# Hg2SeS (Cm): the biaxial strain in the (001) plane required for a given density

Calculations with Stillinger-Weber in LAMMPS were used to find the biaxial strain in the (001) plane at which Hg2SeS (Cm) has a density of 7.907 g/cm³, within 0.010 g/cm³. Only -1.2, 0, +1.2 and +2.4 % are available as settings for these runs.

The search was started at 0 %, where 8.001 g/cm³ was obtained.

Because the result so far was too high and stretching a crystal usually lowers its density, +1.2 % was chosen next. It gave 7.913 g/cm³. This agrees with the target of 7.907 g/cm³ within the tolerance. In total, two runs were made.